### Searching crystals of two elements for a wanted volume per atom

Here is the question. Which of these 8 crystals of two elements has a volume per atom of 35.1 Å³, within 1.0 Å³? We calculate the volume per atom one candidate at a time, with WC in Quantum ESPRESSO.

For each candidate, the mean atomic mass is already known. Here it is:

\begin{tabular}{lrr}
\hline
candidate & structure & mean atomic mass (u) \\
\hline
KBr & rock salt & 59.50 \\
KI & rock salt & 83.00 \\
RbCl & rock salt & 60.46 \\
MgSe & rock salt & 51.64 \\
RbBr & rock salt & 82.69 \\
GaN & zinc blende & 41.87 \\
BeS & zinc blende & 20.54 \\
GaP & zinc blende & 50.35 \\
\hline
\end{tabular}

For crystals of two elements, a higher mean atomic mass mostly goes with a larger volume per atom. That is what earlier results show. So it guides which candidate we pick. Take BeS first. It gives 14.3 Å³. That is too low. So we want a crystal whose mean atomic mass is higher. We take MgSe, with a mean atomic mass of 51.64 u. It gives 20.2 Å³. Too low. We move to RbBr, whose mean atomic mass is higher at 82.69 u. That gives 40.2 Å³. Too high. We move to RbCl, whose mean atomic mass is lower at 60.46 u. That gives 35.1 Å³. That is close enough to the target. This crystal is the one, and it took four runs to find.